# Al3Ga4P7 (R3m) and biaxial strain in the (0001) plane: a step-by-step search for a wanted minimum direct gap

Suppose we want the minimum direct gap of Al3Ga4P7 (R3m) to be 1.56 eV, within 0.03 eV. At which biaxial strain in the (0001) plane does this happen? We find out through calculations with PBE, run in Quantum ESPRESSO. Only -1, 0, +1 and +2 % are available as settings for the runs, and any answer must be chosen from among them.

To get started, we calculate at 0 % and obtain 1.73 eV.

That lies above the target, and one run alone cannot tell us the direction. A second run at +2 % gives 1.33 eV.

Using a straight line through the last two points, we estimate that the target lies at about +0.8 %. The run at +1 %, the nearest available setting, yields 1.56 eV.

The result lies within the tolerance, which means the search is finished. Reaching 1.56 eV took three runs.